### Adjusting biaxial strain in the (001) plane to reach a target minimum direct gap for SnO2 (rutile)

The question is which biaxial strain in the (001) plane brings the minimum direct gap of SnO2 (rutile) to 1.28 eV, within 0.02 eV. It is answered by LDA calculations carried out with ABINIT. Before the calculations, the structures were relaxed using PBEsol. Runs are available at -4.5, -3, -1.5 and 0 % and at no intermediate or further settings.

The first calculation is done at 0 % and gives 0.82 eV.

With the first run at the edge of the range giving too low a value, the search could only move in one direction. -3 % was therefore used next and gave 1.11 eV.

Drawing a straight line through the last two points puts the target near -4.8 %. The run at -4.5 %, the nearest available setting, gives 1.27 eV.

This meets the target within the tolerance. The search stops here, with three runs made in total.